A hunt through crystals of space group Cmmm for a given Young's modulus

Among 10 crystals of space group Cmmm, we search for one with a Young's modulus of 180.85 GPa, within 7.00 GPa, calculating each candidate in turn with MACE-MPA-0 in MACE.

The table below shows the volume per atom of every candidate, taken from earlier calculations.

```
candidate  volume per atom (Å³)
ZrSiO4                     10.5
Ba2YNi4O8                  13.9
V2ZnAl5                    14.2
KLiTa2S6                   21.8
TiSnS2O2                   16.0
NaSrTa2O6                  13.0
TiWSi4                     13.4
Fe3Co2Ni                   11.7
TiMo                       16.0
ScSbO4                     12.3
```

For crystals of space group Cmmm, earlier results link the two properties in opposite directions: where the volume per atom is larger, the Young's modulus is mostly lower. That pattern steers the search.

We begin with KLiTa2S6, which gives 91.67 GPa.

Too low. We turn to TiSnS2O2, whose volume per atom is smaller at 16.0 Å³, and obtain 118.86 GPa.

Since the value lies below the target, we choose TiWSi4 for its smaller volume per atom, 13.4 Å³. Its result is 355.81 GPa.

To bring the value down, we try V2ZnAl5, with a volume per atom of 14.2 Å³, which is larger. It returns 176.13 GPa.

The result meets the target of 180.85 GPa, so this crystal is the answer.